Using r2SCAN in VASP, we looked for the biaxial strain in the (0001) plane at which the density of Al3In3As2N4 (P3m1) comes to 5.131 g/cm³, allowing a deviation of 0.010 g/cm³. Calculations are available only at -1.5, -0.75, 0, +0.75 and +1.5 %, so the answer is limited to these settings.

The search began at +0.75 %, where the value is 5.153 g/cm³.

It is known that stretching a crystal usually lowers its density. As the value so far is too high, the search turned to +1.5 %, where the result was 5.103 g/cm³.

The search ends without a match. The settings +0.75 % and +1.5 % are neighbours, and the target of 5.131 g/cm³ falls between their results, yet both miss the tolerance. The closest result, 5.153 g/cm³, comes from +0.75 %. Interpolating linearly between the two suggests about +1.08 %.